**Finding the pressure at which TiTaMo6 (P4/mmm) reaches a target lattice parameter a**

For TiTaMo6 (P4/mmm), we look for the pressure that brings the lattice parameter a to 4.484 Å, allowing a deviation of 0.002 Å, and we do so by running PBE calculations in VASP. The calculations, however, can be carried out only at 0, 1.5, 3 and 6 GPa, so any answer has to come from among these settings.

The search opens with a run at 0 GPa, which gives 4.493 Å. So far the result is too high. Physics tells us that pressure usually shortens the lattice parameters, and following that hint we move to 1.5 GPa, where the value comes out at 4.484 Å. This meets the target of 4.484 Å within the tolerance, which brings the search to an end.